Search over biaxial strain in the (0001) plane for a wanted density in Si5Ge4Sn (R3m)

At which biaxial strain in the (0001) plane does the density of Si5Ge4Sn (R3m) reach 3.863 g/cm³, within 0.008 g/cm³? Answered by GFN1-xTB calculations in tblite. Runs are possible only at -1.6, -0.8, 0, +0.8 and +1.6 %.

First run at 0 %: 3.846 g/cm³.

Stretching a crystal usually lowers its density. With the value too low, this points to -0.8 %, which gives 3.887 g/cm³.

The search ends with no setting in tolerance. The results for the neighbouring settings -0.8 % and 0 % bracket the target of 3.863 g/cm³. 0 % comes closest, at 3.846 g/cm³. Interpolating linearly between them gives about -0.33 %.